### Adjusting the biaxial strain in the (0001) plane to set the density of InGaZnO4 (R3m)

We sought the biaxial strain in the (0001) plane at which the density of InGaZnO4 (R3m) reaches 6.398 g/cm³, within 0.010 g/cm³, using PBEsol calculations in VASP 6.6.1. Runs can be carried out only at -2, -1, 0, +1 and +2 %, with no intermediate settings.

The first run, at 0 %, gives 6.359 g/cm³. So far the value is too low. It is known that stretching a crystal usually lowers its density, and the search therefore continues with −1 %, for which we obtain 6.426 g/cm³. The search ends without a setting inside the tolerance. The neighbouring settings −1 % and 0 % give results on either side of 6.398 g/cm³, and of these, −1 % is the closer, with 6.426 g/cm³. Linear interpolation between the two gives about −0.6 % for the target.